Our question is which of 17 crystals that contain germanium has an effective electron mass of 0.180 mₑ, allowing a tolerance of 0.020 mₑ. We calculate the effective electron mass with PBE+D3(BJ) in CP2K, one candidate after another. For these calculations we started from crystal structures that had been relaxed with PBEsol.

Earlier calculations have already provided the band gap for every candidate, as shown in the table below.

| candidate | band gap (eV) |
|---|---|
| SiGeSnN4 (Cm) | 1.3 |
| Mg3SiGe2N6 (P31c) | 0.5 |
| Si2Ge3SnN8 (Pm) | 2.3 |
| SiGe2SnO8 (C2/m) | 1.7 |
| Rb2Ge2I3Br3 (Cm) | 0.5 |
| Cs2Ge2I3Br3 (Cm) | 0.5 |
| Rb2Ag2SiGeO6 (C2) | 1.5 |
| GeO2 (P6_3/mmc) | 2.8 |
| CaLiGeHO4 (P2_1) | 4.0 |
| In2SiGeO7 (Cm) | 2.5 |
| Si4GePbN8 (Pm) | 1.7 |
| Cs2Ag2SiGeO6 (C2) | 1.6 |
| SiGeSn2O8 (P2/m) | 1.5 |
| SiGe5N8 (F-43m) | 2.0 |
| Li2GePbS4 (I-4) | 1.1 |
| Si3Ge3N8 (Cc) | 3.5 |
| Ge3Sn3N8 (P-6) | 0.9 |

Earlier results for crystals that contain germanium show that those with a larger band gap mostly have a larger effective electron mass as well, and we can use this to guide our choice.

To get started, we calculate GeO2 and obtain 0.329 mₑ. To bring the value down toward the target, we pick a crystal with a smaller band gap, namely SiGe5N8 with 2.0 eV. It yields 0.364 mₑ. With SiGe5N8, the value went the wrong way, so the band gap cannot be the only thing that counts. The search goes on. Since the result is too high, the next candidate should have a smaller band gap. Li2GePbS4, at 1.1 eV, gives 0.927 mₑ. For Li2GePbS4 the rule of thumb fails, since the value moved away from the target. We keep in mind that the band gap is not all that counts and continue. Since the result is too high, the next candidate should have a smaller band gap. Mg3SiGe2N6, at 0.5 eV, gives 0.185 mₑ. So this is the crystal we were looking for, with a result close enough to 0.180 mₑ. The search took four runs.